# The electron affinity of sheets that contain tin and the search for a target value

For a set of 12 sheets that contain tin, the task is to find one with an electron affinity of 3.683 eV, within 0.100 eV. Candidates are calculated one by one with r2SCAN+rVV10 in VASP. Earlier calculations give the following values of band gap for the candidates.

```
candidate	form	band gap (eV)
SnSe	3 layers	1.052
NbSn2BiO6	single layer	3.036
Pt2SnS6	single layer	2.249
SnSb2Te4	2 layers	0.546
SnTe	single layer	0.930
GeSnS3	single layer	2.228
GeSnSb4Te8	2 layers	0.480
Zr2HfSnSe8	2 layers	0.431
Sn2TeSe	single layer	1.134
ZrSnS4	single layer	0.644
Sn3Se3S	2 layers	0.303
PtSnSe4	3 layers	0.668
```

The next candidate was chosen using a trend from earlier results for sheets that contain tin: a larger band gap mostly goes with a smaller electron affinity.

We start with PtSnSe4, which gives an electron affinity of 5.011 eV.

The value lies above the target. The next candidate, GeSnS3, has a larger band gap of 2.228 eV and gives 3.632 eV.

The search stopped here, since this crystal gives the required value within the tolerance.